TiO2 (I4_1/amd): the strain along [001] under uniaxial stress is sought at which the minimum optical phonon frequency equals 128 cm⁻¹ within 1 cm⁻¹. Runs use PBEsol in Quantum ESPRESSO 7.5. Runs are available only at -2.4, -1.2, 0, +1.2 and +2.4 %.

Starting at 0 %, the calculation gives 135 cm⁻¹.

Since the value is too high and a single run gives no direction, the next run is at −2.4 %. Result: 128 cm⁻¹.

The target was 128 cm⁻¹. This result is within tolerance, and the search stops here.